This search looked for the biaxial strain in the (001) plane at which Si3N4 (I-43d) had a volume per atom of 9.852 Å³, within 0.010 Å³. All runs used vdW-DF-C09 in SIESTA 5.4.2. Only the settings 0, +1, +2 and +3 % were accessible to the calculations.

A first run was made at +3 %. It gave 10.042 Å³. The next setting followed from physics: stretching a crystal usually gives it more volume. As the value was too high, we ran +1 %, which gave 9.856 Å³. With this result inside the tolerance, the search was complete after two runs.